### The volume per atom of crystals of space group I4mm that contain oxygen and the search for a prescribed value

The aim is to identify, among 11 crystals of space group I4mm that contain oxygen, one with a volume per atom of 12.9 Å³ within 0.4 Å³. The candidates are calculated one after the other with PBE+D3(BJ) in VASP.

The table below lists the known mean atomic mass of each candidate.

| candidate | mean atomic mass (u) |
|---|---|
| LaY3I4O4 | 81 |
| SnPb3O4 | 101 |
| MgSnO2 | 44 |
| La3YI4O4 | 90 |
| CuSn7O8 | 64 |
| Ca3TaPO7 | 37 |
| Mg3PbO4 | 43 |
| ZrGePb2O6 | 67 |
| Mg2SnPbO4 | 55 |
| MgSn7O8 | 61 |
| ZnCu3O4 | 40 |

Among crystals of space group I4mm that contain oxygen, earlier results indicate that the volume per atom is mostly larger where the mean atomic mass is higher. The candidates are selected with this in mind.

1. For the first candidate, SnPb3O4, the calculation gives 19.5 Å³.
2. A crystal with a lower mean atomic mass is needed because the last value is too high. The choice falls on ZrGePb2O6 (mean atomic mass 67 u), which gives 12.8 Å³.

The target of 12.9 Å³ is met within the tolerance, and the search among the crystals ends here.